This memo describes a search for the share of Ge replaced by Sn at which SiGe3O8 (C2/m) has a lattice parameter b of 6.0327 Å, within 0.0300 Å. Each run is a calculation with PBEsol in VASP. The available settings are limited to 0, 33.3, 66.7 and 100 %, and no runs are possible between or beyond them.

A first run at 33.3 % gives 5.8615 Å. The result is too low. To see which way to move, a second run is made at 100 %, giving 6.1807 Å. The straight line through the last two points crosses the target at about 69 %. Running at 66.7 %, the closest available setting, gives 6.0318 Å. This is within the tolerance, so the search ends here after three runs.